# Cu4BiAs3S4 (Pm): finding the share of As replaced by P that gives the wanted volume per atom

Using PET-MAD-S 1.6 in UPET 0.3.1, I searched for the share of As replaced by P at which Cu4BiAs3S4 (Pm) has a volume per atom of 19.956 Å³, within 0.070 Å³. Settings other than 0, 33.3, 66.7 and 100 % could not be run, so only those values are covered.

The first run, at 0 %, gives 20.440 Å³.
With the first run at the end of the range already too high, the search could only move one way. Running 66.7 % gave 19.540 Å³.
The last two results, joined by a straight line, hit the target at roughly 36 %. So next is 33.3 %, giving 19.978 Å³.
Close enough: the result is within tolerance, and three runs were needed in total.

All runs in one place, in the order they were done:

```
share replaced (%)  volume per atom (Å³)
0                                 20.440
66.7                              19.540
33.3                              19.978
```